Using VASP 6.6.1 with PBEsol, we look for the share of As replaced by P at which the lattice parameter a of Ga3SbAs2 (Imm2) comes to 3.991 Å, to within 0.006 Å. Runs are possible only at 0, 25, 50, 75 and 100 %.

First run: 50 %, giving 4.052 Å.

That is too high, and one run does not show which way to go, so a second run follows at 0 %. It gives 4.110 Å.

Moving away from the target calls for a reversal: 75 % yields 4.024 Å.

Not yet far enough. At 100 %, further along, the value is 3.995 Å.

The target of 3.991 Å is met within the tolerance, and the search is complete after four runs.